Search over pressure for a target lattice parameter c in MgZn5S6 (Cm)

For MgZn5S6 (Cm), the pressure was sought at which the lattice parameter c equals 9.1732 Å to within 0.0100 Å, using MACE 0.3.16 with MACE-MPA-0. Of all conceivable settings, runs are possible only at 0, 2, 4, 6 and 8 GPa.

An initial calculation at 0 GPa resulted in 9.2541 Å. Because pressure usually shortens the lattice parameters, a result that is too high indicates on which side the next setting lies. 4 GPa was therefore run, giving 9.0908 Å. A straight line through the last two runs reaches the target at about 2.0 GPa. The nearest available setting, 2 GPa, gave 9.1672 Å. This is within the tolerance of the target, and the search was ended after three runs.